The task is to find which of 13 crystals of space group P31m has a mean nearest-neighbour distance of 2.537 Å, give or take 0.020 Å. Each candidate is calculated in turn with PET-OMat-S+D3(BJ), using UPET. The mean atomic mass needs no new calculation, since it is known for every candidate. Here it is.

| candidate | mean atomic mass (u) |
|---|---|
| Ga6In6Te5SeS6 | 84 |
| AlIn5N6 | 57 |
| GaIn2B3P3N3 | 39 |
| Hf3SeS5 | 86 |
| Mg3Zn3TeSe5 | 66 |
| Hg6TeS5 | 124 |
| Cd3Te2Se | 112 |
| In6As5N | 90 |
| Zn6TeS5 | 57 |
| Cd6TeS5 | 80 |
| ZrTi2Zn3N6 | 39 |
| Al3In3SbAs3P2 | 69 |
| MgZn3Pb2Se6 | 92 |

Earlier results for crystals of space group P31m show that those with a higher mean atomic mass mostly have a larger mean nearest-neighbour distance as well. This trend guides the choice among the candidates.

1. The calculation for ZrTi2Zn3N6, the first candidate, gives 1.991 Å.
2. To bring the value up toward the target, we take In6As5N, with a higher mean atomic mass of 90 u. Its result is 2.446 Å.
3. A straight line through the last two results puts the target at a mean atomic mass of about 100 u. Of the candidates left, MgZn3Pb2Se6 comes nearest (92 u), and it gives 2.553 Å.

With this, the target of 2.537 Å is met within the tolerance, and the search among the crystals is over.